## Which of the crystals of space group P3m1 has the wanted minimum direct gap

I search 13 crystals of space group P3m1 for a minimum direct gap of 0.89 eV, allowing 0.07 eV. One candidate at a time, I compute the minimum direct gap with r2SCAN+D3(BJ)-ATM in the unnamed code. The table below shows the mean nearest-neighbour distance for every candidate, taken from earlier calculations.

```
candidate   mean nearest-neighbour distance (Å)
Si5SnC6                                  1.8912
Al2GaAs3                                 2.4470
SnSeS                                    2.6289
WMoSeS3                                  2.4257
Al2GaSb3                                 2.6543
ScInN2                                   2.1135
MgZn3O4                                  1.9656
In4AsP3                                  2.5613
HfSn2Se3S3                               2.6128
TiSn2Se3S3                               2.5724
MgZn2O3                                  1.9631
HfSeS                                    2.5845
Al2GaP3                                  2.3596
```

Earlier results for crystals of space group P3m1 show that those with a larger mean nearest-neighbour distance mostly have a smaller minimum direct gap. I use this to choose the next candidate.

I begin with Si5SnC6 and get a minimum direct gap of 2.77 eV. To bring the value down I need a larger mean nearest-neighbour distance, so I calculate Al2GaSb3 (2.6543 Å) and find 0.93 eV. This crystal is the answer, and I need no further candidates.